**Candidate crystals that contain aluminium for a prescribed electronic permittivity**

Among 12 crystals that contain aluminium, the aim is to find one with an electronic permittivity of 7.066, within 0.300. The electronic permittivity is calculated with PBEsol in Quantum ESPRESSO 7.5, one candidate at a time. The starting point is the band gap of each candidate, taken from earlier calculations. The table lists them.

```
candidate    structure  band gap (eV)
Sc2AlInN4         Pmm2            1.2
LiAlO2        P4_12_12            4.6
MgAl2Se4        spinel            1.7
Al5GaN6           P31m            3.7
LiAlO2            R-3m            6.3
AlSb       zinc blende            1.1
ScAlAs2           P3m1            1.5
Al2CdS4         spinel            2.5
Al2O3           Cmc2_1            4.2
Al2GaN3           P3m1            2.9
Al3As2P           Imm2            1.3
GaAl3N4          Pm-3m            1.8
```

Among crystals that contain aluminium, a larger band gap mostly goes with a smaller value of the electronic permittivity, according to earlier results. The search uses this relation.

First, Al2O3 is examined. Its electronic permittivity is 2.593. Since the result is too low, a candidate with a smaller band gap is chosen. GaAl3N4 has a band gap of 1.8 eV and gives 5.831. The value falls short of the target, so the search moves to a smaller band gap. The next candidate, AlSb, has 1.1 eV. It yields 11.980. Fitting a straight line through the last two results points to a band gap of about 1.7 eV. MgAl2Se4 is the closest candidate left, at 1.7 eV, and gives 7.001. It meets the target of 7.066 within the tolerance. The search ends after four runs.